**Searching among films that contain arsenic for a wanted electron affinity**

Among 9 films that contain arsenic, one with an electron affinity of 4.474 eV is wanted. Results within 0.050 eV count as a match. The electron affinity comes from PBE calculations in CP2K 2026.2, done for one candidate after another. The atomic positions and cells were relaxed with LDA beforehand. Earlier calculations give the band gap for every candidate. We collect them in the following table.

```
candidate           crystal structure                    film  band gap (eV)
Hg2AsI(11-20)                     R3m                   4.4 Å          2.187
Ga2InAs3(100)                    Imm2                   6.1 Å          0.245
GaInAsN(11-20)                    R3m                   5.6 Å          0.317
ZnGeAs2(110)                    I-42d                   7.9 Å          0.370
Ga5AsP2N2(11-20)                  R3m                   3.6 Å          2.209
Al2Ga3As2P3(11-20)                R3m                   7.8 Å          1.166
Ga2AsP(11-20)                     R3m                   7.8 Å          1.074
Ga3AsP2(11-20)                   P3m1                   7.7 Å          1.092
In2SbAs(110)                        –  9 Å, As at the surface          0.706
```

We use a trend to guide the search. For films that contain arsenic, earlier results link a larger band gap to a smaller electron affinity in most cases.

1. First, Ga2AsP(11-20) is calculated. The result is 4.078 eV.
2. Since the value is too low, the search moves to a smaller band gap. The next candidate is ZnGeAs2(110), with 0.370 eV. It gives 4.508 eV.

The target of 4.474 eV is met within the tolerance. The search over crystals took two runs.